### Finding the biaxial strain in the (001) plane that gives PtS (P4_2/mmc) a set mean nearest-neighbour distance

Task: find the biaxial strain in the (001) plane at which the mean nearest-neighbour distance of PtS (P4_2/mmc) reaches 2.302 Å within 0.001 Å, using r2SCAN calculations in GPAW. Runs are possible only at -4.5, -3, -1.5 and 0 %.

A first run at −1.5 % yields 2.314 Å. The current value is too high. As stretching a crystal usually moves its atoms apart, −3 % is the setting to try next. It gives 2.307 Å. A linear estimate puts the target at about −4.1 %, so −4.5 % is next and gives 2.302 Å. The target of 2.302 Å is met within the tolerance, and the search stops here.

The table lists every run above in order of execution.

```
strain (%)  mean nearest-neighbour distance (Å)
−1.5                                      2.314
−3                                        2.307
−4.5                                      2.302
```